### Tuning CoAg (WC type) to a chosen density by varying the strain along [11-20] under uniaxial stress

For CoAg (WC type), we look for the strain along [11-20] under uniaxial stress at which the density comes to 10.56 g/cm³ within 0.01 g/cm³. All runs use LDA and are done in VASP. Runs can be done at -3.6, -2.4, -1.2 and 0 %, but not at any setting in between or beyond.

A first calculation at 0 % yields 10.44 g/cm³. Physics helps here: stretching a crystal usually lowers its density. As the current value is too low, we move to -2.4 %. The result is 10.52 g/cm³. A linear estimate from the last two runs points to about -3.6 %. We use -3.6 %, the nearest setting we can run, and obtain 10.56 g/cm³. This result is close enough, so no further runs are needed.